Picking one of the crystals of space group C2/c that contain oxygen by its minimum direct gap

The task is to find, among 12 crystals of space group C2/c that contain oxygen, a crystal with a minimum direct gap of 5.1 eV give or take 0.2 eV. We work through the candidates one by one, using r2SCAN in the unnamed plane-wave code. The table below gives the mean nearest-neighbour distance for each candidate, taken from earlier calculations.

| candidate | mean nearest-neighbour distance (Å) |
|---|---|
| AsO2 | 1.8291 |
| AgBiO2 | 2.2094 |
| ScTaO4 | 1.9377 |
| SbO2 | 1.9956 |
| CO2 | 1.3741 |
| YBiO4 | 2.0899 |
| Ge2SnO6 | 1.7691 |
| VAg3O4 | 1.9116 |
| LuBiO4 | 2.0821 |
| BiO2 | 2.1091 |
| KAgSiO3 | 1.8906 |
| YNbO4 | 1.9518 |

For crystals of space group C2/c that contain oxygen, earlier results point to an opposite trend: a larger mean nearest-neighbour distance mostly means a smaller minimum direct gap. That trend guides our choice.

Starting with LuBiO4, we find a minimum direct gap of 1.1 eV.

The value lies below the target, so we turn to CO2, whose mean nearest-neighbour distance of 1.3741 Å is smaller. It comes out at 6.3 eV.

That is too high, so next we take a crystal with a larger mean nearest-neighbour distance: Ge2SnO6, whose mean nearest-neighbour distance is 1.7691 Å. It gives 3.2 eV.

So the search ends without a match. Going by the results so far and the rule that guided the search, the crystal we want should have a mean nearest-neighbour distance between 1.3741 Å and 1.7691 Å, but none of the untried candidates falls in that range. The closest result was that of CO2, at 6.3 eV.